Selecting from crystals with the half-Heusler structure that contain tellurium by shear modulus

The aim was to find, among 8 crystals with the half-Heusler structure that contain tellurium, a crystal with a shear modulus of 16.3 GPa within 2.0 GPa. Calculations used PBEsol in VASP, one candidate after another.

Earlier calculations give the mean nearest-neighbour distance of every candidate. These values are listed below.

| candidate | mean nearest-neighbour distance (Å) |
|---|---|
| TiRuTe | 2.6252 |
| RbKTe | 3.5855 |
| HfRuTe | 2.6919 |
| TiOsTe | 2.6434 |
| TiFeTe | 2.5145 |
| LiAgTe | 2.8152 |
| CsKTe | 3.6827 |
| ZrRuTe | 2.7047 |

Among crystals with the half-Heusler structure that contain tellurium, a larger mean nearest-neighbour distance mostly goes with a lower shear modulus, according to earlier results. This trend guided the search.

The first candidate is CsKTe. Its shear modulus is 4.5 GPa.

The value is too low. The next candidate, LiAgTe, has a smaller mean nearest-neighbour distance of 2.8152 Å and gives 15.8 GPa.

The result lies within the tolerance. This crystal is the one sought for a target of 16.3 GPa, found after two runs.